Here 11 crystals that contain bismuth are searched for a maximum zone-centre phonon frequency without LO shift of 193 cm⁻¹, within 20 cm⁻¹, with one candidate at a time calculated by MACE-MPA-0 in MACE 0.3.16. Each candidate's mean atomic mass is known beforehand and appears in the table below.

```
candidate           mean atomic mass (u)
TaPb2BiO6 (Pmm2)                    90.0
NiSnBi2O6 (Cm)                      69.1
Ag4Bi (Ccce)                       128.1
Ge2BiSb3S8 (C222)                   69.7
ZrPbBi2O6 (R32)                     81.2
Li4GaIn2Bi (R-3m)                   67.0
Bi4P3Cl3 (Cm)                      103.5
LiPt4Bi2P (P4/mmm)                 154.5
NiBi2 (P31m)                       158.9
AlGa2InBi3As (Cm)                  122.9
CuAuSnBi (P3m1)                    147.1
```

The choice is guided by earlier results for crystals that contain bismuth: in these, a higher mean atomic mass mostly comes with a lower maximum zone-centre phonon frequency without LO shift.

To begin with, Ge2BiSb3S8 is calculated and yields 263 cm⁻¹. With the result above the target, ZrPbBi2O6 is chosen for its higher mean atomic mass of 81.2 u. It gives 634 cm⁻¹. Against expectation, ZrPbBi2O6 led away from the target, so factors besides the mean atomic mass matter. The search continues nonetheless. Since the result is too high, the next candidate has a higher mean atomic mass. This is LiPt4Bi2P, at 154.5 u, and it gives 289 cm⁻¹. Next, because the value is too high, comes NiBi2, whose mean atomic mass of 158.9 u is higher. Its result is 189 cm⁻¹. The crystal thus meets the target within the tolerance, and the search ended.